The aim was to find the pressure for which AlInSbAs (R3m) has a mean nearest-neighbour distance of 2.5546 Å, to a tolerance of 0.0010 Å. Calculations were carried out with PET-OMAD-S in UPET. Runs are available at 0, 0.5, 1 and 2 GPa and at no other settings.

We began at 1 GPa, which yielded 2.5402 Å. The next setting, 0 GPa, was selected on physical grounds: the value so far was too low, and pressure usually brings the atoms closer together. This run gave 2.5552 Å. The result is within the tolerance, and no further runs were needed. In total the search took two runs.